**Searching crystals that contain gallium for a target band gap**

The target is a band gap of 3.194 eV, within 0.100 eV. There are 10 crystals that contain gallium to choose from. Candidates are calculated one by one, using LDA in VASP. Before these calculations, the structures were relaxed. The method for that step was PBEsol. The mean atomic mass is already available for all candidates. The table gives it.

| candidate | structure | mean atomic mass (u) |
|---|---|---|
| Ga2HgSe2 | C2/m | 100 |
| ZnAl3GaCdO8 | R3m | 33 |
| Li2Ga2CdSn | R3m | 64 |
| AlGa3O6 | R3 | 33 |
| Ga6CoIr | Pmn2_1 | 84 |
| AlGa | CsCl type | 48 |
| GaInAsN | P3m1 | 68 |
| LaGaAu | P6_3/mmc | 135 |
| Al2GaN3 | P3m1 | 28 |
| Al2GaIn2As5 | Cm | 73 |

Among crystals that contain gallium, a higher mean atomic mass mostly goes with a smaller band gap. Earlier results show this. We use it to pick the next candidate. The first candidate is GaInAsN. Its band gap comes out at 0.000 eV. The result is below the target. A crystal with a lower mean atomic mass is needed. Al2GaN3 has a mean atomic mass of 28 u, and it gives 3.149 eV. The search ends here. This crystal is the one sought.